The aim was to find the pressure for which the lattice parameter a of ScGa2InO6 (R3) equals 5.18 Å to within 0.01 Å. To this end, PBEsol calculations were run with VASP. Only the settings 0, 3, 6 and 12 GPa can be used for the runs.

Initially, 0 GPa was used, and 5.22 Å was obtained. A value that is too high has been obtained up to this point. Since pressure usually shortens the lattice parameters, the setting 3 GPa is selected next, and the result is 5.20 Å. According to a straight line through the last two runs, the target lies at about 6.0 GPa. The closest setting available, 6 GPa, gave 5.18 Å. This lies within the tolerance, and the search is ended.